## Search among crystals that contain mercury for a given formation energy

This memo covers a search through 9 crystals that contain mercury for a formation energy of -1.96 eV/atom, with a tolerance of 0.07 eV/atom. I run SevenNet-l3i5 calculations in SevenNet on one candidate at a time.

The mean atomic mass is already known for every candidate and is listed below.

```
candidate   structure  mean atomic mass (u)
MgZn2HgS4        P3m1                  60.5
MgHg4Te4Se        I-4                 141.6
HgSnPb4Te6      P-3m1                 159.5
Cd3HgS4            Cm                  83.3
HgPbS2           R-3m                 118.0
Cs2CaHgF6       Fm-3m                  62.0
Cd2HgF6         P-3m1                  59.9
HgSnPb4S6       P-3m1                 111.7
HgSnPb4Se6      P-3m1                 135.2
```

Among crystals that contain mercury, a higher mean atomic mass has mostly gone with a higher formation energy in earlier results, so I chose the next candidate on that basis.

1. The first candidate is HgPbS2, with a formation energy of -0.25 eV/atom.
2. The value lies above the target, which points to a lower mean atomic mass. The next candidate is Cd2HgF6, with 59.9 u, and it yields -1.98 eV/atom.

That matches the target of -1.96 eV/atom, and the search ends after two runs.